### Tuning the Fermi velocity of TiWSi2 (Imm2) by strain along [001] under uniaxial stress

Using PBEsol in GPAW 26.7.0, we looked for the strain along [001] under uniaxial stress at which the Fermi velocity of TiWSi2 (Imm2) comes to 5.230 ×10⁵ m/s, allowing a deviation of 0.020 ×10⁵ m/s. The available runs are restricted to -1, -0.5, 0, +0.5 and +1 %, and intermediate settings were not computed.

The search began at +1 %, where the value is 4.983 ×10⁵ m/s. With the first run at an extreme setting giving too low a value, there was only one way to go, and +0.5 % was run next, giving 5.126 ×10⁵ m/s. By a linear estimate from the last two results the target lies near +0.14 %, so the next run was at 0 %, the closest available, giving 5.238 ×10⁵ m/s. The result falls within the tolerance, so no further runs are needed. In total the search took three runs.